Pressure as a handle on the density of SnSiO4 (R-3m)

In this exercise, the pressure is varied until the density of SnSiO4 (R-3m) lies within 0.009 g/cm³ of 2.596 g/cm³. The density is calculated with SevenNet-0 in SevenNet 0.13.0. For this exercise, the available settings are limited to 0, 2, 4 and 8 GPa.

The search begins at 0 GPa, which gives 2.553 g/cm³. So far the result is too low, and it is known that pressure raises the density. The search therefore continues with 2 GPa and obtains 2.602 g/cm³.

That is close enough to 2.596 g/cm³ to lie within the tolerance, so the search stops after two runs. An interpolated setting for exactly 2.596 g/cm³ would be about 1.76 GPa.